**Selection of crystals of three elements by band gap**

The question considered here is which of 9 crystals of three elements has a band gap of 2.6 eV, within 0.1 eV. The band gap is calculated for one candidate at a time with HSEsol in VASP. The crystal structures had previously been relaxed with PBEsol, and these calculations were made on the relaxed structures. As a guide, the table below gives the mean atomic mass, which is known for every candidate:

| candidate | structure | mean atomic mass (u) |
|---|---|---|
| TiGeO4 | Pmn2_1 | 31 |
| CdSnO3 | R-3 | 56 |
| NaTa3O8 | Pmmn | 58 |
| AlInO3 | P6_3/mmc | 38 |
| ScTaO4 | C2/c | 48 |
| SrGaSn | P6_3/mmc | 92 |
| ZrCoSb | half-Heusler | 91 |
| BiFeO3 | R3c | 63 |
| GaAlSb2 | P3m1 | 85 |

Among crystals of three elements, a higher mean atomic mass has generally gone together with a smaller band gap in earlier results, and the search makes use of this.

1. The first candidate is AlInO3, for which the band gap comes out as 3.9 eV.
2. This is too high, so a crystal with a higher mean atomic mass is taken next: CdSnO3, whose mean atomic mass is 56 u. It gives 2.6 eV.

This crystal therefore meets the requirement, and the search ends.